There are 9 films with (11-20) faces to choose from. The target is an electron affinity of 4.54 eV, with a tolerance of 0.04 eV. The candidates are calculated one after another with HSEsol in VASP. The atomic positions and cells were relaxed with PBE beforehand.

The next table shows one value per candidate. It is the band gap, taken from earlier calculations.

```
candidate        crystal structure   film  band gap (eV)
InN(11-20)                wurtzite  7.1 Å           1.22
NaYbS2(11-20)                 R-3m  3.9 Å           4.01
Al2CS(11-20)                   R3m  6.9 Å           1.88
AlGaSbAs(11-20)               P3m1  8.5 Å           1.73
Si3SnC4(11-20)                 R3m  6.4 Å           1.25
CdHgSeS(11-20)                P3m1  8.6 Å           1.93
AlIn2As3(11-20)               P3m1  4.3 Å           2.32
Al2AsP(11-20)                 P3m1  6.0 Å           1.75
InCuO2(11-20)             P6_3/mmc  8.4 Å           1.43
```

We use a trend to guide the search. For films with (11-20) faces, earlier results link a larger band gap to a smaller electron affinity in most cases.

The first candidate is Al2CS(11-20). Its electron affinity comes out as 3.50 eV. The last result is below the target. So I looked for a smaller band gap. Si3SnC4(11-20) has a band gap of 1.25 eV and gives 4.53 eV. The result lies within the tolerance. This crystal is the answer, found after two runs.